## Finding the pressure at which VGaGe2 (R3m) reaches a target mean nearest-neighbour distance

Target: a mean nearest-neighbour distance of 2.6620 Å for VGaGe2 (R3m), within 0.0009 Å. Setting to vary: pressure. Each value is calculated with LDA in CP2K. The setting is limited to a fixed set. It can take 0, 1, 2 and 3 GPa, and nothing in between.

Starting at 0 GPa gives 2.6683 Å. The current result is too high. We know that pressure usually brings the atoms closer together. So we move to 1 GPa. The result there is 2.6622 Å. This is within the tolerance. The search ends after two runs.